## Finding the biaxial strain in the (001) plane that gives ZrAs (rock salt) a wanted volume per atom

At which biaxial strain in the (001) plane does the volume per atom of ZrAs (rock salt) reach 20.67 Å³, within 0.03 Å³? This is answered with PBE calculations in CP2K 2026.2. Only the following settings can be run: 0, +0.5, +1 and +1.5 %.

Run 1 is at 0 %. It gives 20.49 Å³.

Current value: too low. Because stretching a crystal usually gives it more volume, the search moves toward +0.5 %. Result: 20.67 Å³.

Since this lies within the tolerance, the setting is accepted and the search ends.